# The density of NbMo3C2N2 (P3m1) as a function of strain along [11-20] under uniaxial stress

The aim of this series is to determine at which strain along [11-20] under uniaxial stress the density of NbMo3C2N2 (P3m1) reaches 8.61 g/cm³, within 0.01 g/cm³. Calculations with MACE-MPA-0 in MACE are used to answer this. Only the settings -1.6, -0.8, 0, +0.8 and +1.6 % are open to calculation in the present work.

The initial run was made at 0 % and produced 8.56 g/cm³. The value obtained so far is too low. Since stretching a crystal usually lowers its density, the next run was made at -1.6 %, which gives 8.61 g/cm³. The result is within the tolerance, so no further runs are required.